We look for a crystal among 10 crystals of space group P-3m1 that contain nitrogen whose static permittivity is 18.90, to within 1.00. Each candidate is calculated in turn, using PBEsol in VASP 6.6.1.

The table below gives the band gap of each candidate, taken from earlier calculations.

| candidate | band gap (eV) |
|---|---|
| Sc2Ga3InN6 | 1.375 |
| Be2CdN2 | 1.306 |
| Li2ZrN2 | 1.694 |
| Ba2HN | 1.410 |
| Ca2HN | 1.625 |
| Ga2InN3 | 0.415 |
| Al2InN3 | 2.479 |
| Li2SnN2 | 2.041 |
| Hf2CN4 | 2.462 |
| Lu2InN3 | 1.058 |

Within crystals of space group P-3m1 that contain nitrogen, the band gaps and static permittivities from earlier results mostly move in opposite directions. A larger band gap thus points to a lower static permittivity. This guides which candidate is tried next. We start with Li2SnN2. The calculation gives 16.93. The result falls short of the target. So we choose Ca2HN, whose band gap is smaller at 1.625 eV. Its result is 17.23. Too low, so we move to a smaller band gap. The candidate is Ba2HN, at 1.410 eV. The calculation yields 22.55. After three runs, the screening stops without a suitable crystal. The wanted band gap should lie between 1.410 eV and 1.625 eV, given the results and the rule that guided the search. No candidate left to try falls inside this window. The nearest value came from Ca2HN, with 17.23.